# Adjusting the shortest interatomic distance of Hf (hcp) by uniaxial strain along z

We want to find the uniaxial strain along z at which the shortest interatomic distance of Hf (hcp) comes to 3.138 Å, to within 0.003 Å, and use r2SCAN calculations in the unnamed code for this purpose. It is worth keeping in mind that the runs are limited to a fixed set of settings, namely 0, +0.5, +1.5 and +2.5 %.

A first calculation at 0 % yields 3.128 Å. As stretching a crystal usually moves its atoms apart, and the present value is too low, the search moves towards +0.5 %. With this setting we obtain 3.138 Å. With this value inside the tolerance, the search is complete after two runs.